A screen of crystals of two elements by transverse speed of sound

The runs below search 15 crystals of two elements for one whose transverse speed of sound is 3.448 km/s, allowing 0.080 km/s either way. Each run covers one candidate and uses GFN1-xTB in tblite. The table below lists the mean atomic mass of each candidate, which was known before the search began.

| candidate | structure | mean atomic mass (u) |
|---|---|---|
| SiGe | P3m1 | 50.4 |
| BeSe | rock salt | 44.0 |
| Ge3C | R3m | 57.5 |
| SiC3 | Imm2 | 16.0 |
| Si5Sn | P2/m | 43.2 |
| Si4Sn | C2/m | 46.2 |
| Si5Ge3 | P-43m | 44.8 |
| Ge3Sn2 | Cm | 91.1 |
| TaW6 | C2/m | 183.4 |
| RuO2 | Pa-3 | 44.4 |
| Nb7V | I4/mmm | 87.7 |
| Si3Sn | R-3m | 50.7 |
| AlP | wurtzite | 29.0 |
| AgBr | zinc blende | 93.9 |
| SiGe3 | Cm | 61.5 |

Within crystals of two elements, previous results show an opposite trend between the two properties: as the mean atomic mass increases, the transverse speed of sound mostly decreases. The next candidate is chosen with this in mind. The first candidate is Si3Sn, and its transverse speed of sound comes out as 3.053 km/s. That is below the target. The next candidate therefore has a lower mean atomic mass: BeSe, at 44.0 u, which gives 4.215 km/s. Too high, so the next choice is SiGe, whose mean atomic mass is higher (50.4 u). The result is 3.261 km/s. To bring the result up, the search picks a crystal with a lower mean atomic mass: Si4Sn (46.2 u). It gives 3.395 km/s. With this result the search is complete. It took four runs in total.